## Adjusting biaxial strain in the (001) plane to reach a chosen mean nearest-neighbour distance in Ni3Sn2Sb2 (Cm)

Which biaxial strain in the (001) plane brings the mean nearest-neighbour distance of Ni3Sn2Sb2 (Cm) to 2.5527 Å, within 0.0020 Å? Calculations with LDA, done in VASP, settle this. Runs are possible only at -2, -1, 0, +1 and +2 %.

At +2 %, the first run gives 2.5635 Å.

The value is too high. We know that stretching a crystal usually moves its atoms apart. So we move to +1 %. The result is 2.5538 Å. This matches 2.5527 Å within the tolerance. The search stops after two runs.